This section finds, by CHGNet 0.3.0 calculations in the chgnet package, the biaxial strain in the (001) plane at which the mean nearest-neighbour distance of LiBiS2 (P4/mmm) comes within 0.001 Å of 2.737 Å. Calculations are available only at 0, +0.75, +1.5 and +2.25 %.

Run 1: 0 %, result 2.756 Å.

Run 1 was placed at a boundary setting and returned a value above the target. All remaining candidates lie on one side of it. The next run, at +1.5 %, returned 2.741 Å.

A straight line through the last two runs reaches the target at about +1.90 %. The nearest available setting is +2.25 %, which gives 2.737 Å.

This satisfies the tolerance for the target value 2.737 Å, and the search ends after three runs.